### Searching among crystals of space group R3m that contain phosphorus for a crystal with a chosen effective electron mass

The aim is to find which of 10 crystals of space group R3m that contain phosphorus has an effective electron mass of 0.042 mₑ, within 0.010 mₑ, calculating one candidate at a time with PBE+D3(BJ) in CP2K 2026.2. The crystal structures used here had been relaxed beforehand with PBEsol. Listed here is minimum direct gap for the candidates, as found in earlier calculations.

```
candidate   minimum direct gap (eV)
B2SbP                          1.56
Li2Mg2PN                       0.50
Al4InAs3P2                     1.16
Al4InP5                        2.05
Ga5As3P2                       0.86
Al2AsP                         2.21
LiInPI                         1.01
In7AsP6                        0.33
Ga5As4P                        0.63
Al5As2P3                       2.31
```

Among crystals of space group R3m that contain phosphorus, a larger minimum direct gap has mostly gone with a larger effective electron mass in earlier results, and the choice here follows this.

For the first candidate, Al5As2P3, the effective electron mass comes out at 0.334 mₑ. Since the result is too high, Ga5As3P2 is chosen next for its smaller minimum direct gap of 0.86 eV, and it gives 0.066 mₑ. From the last two results, a straight line points to a minimum direct gap of about 0.73 eV. Closest to that is Ga5As4P, with 0.63 eV, which gives 0.043 mₑ. With this result the crystal that was looked for has been found.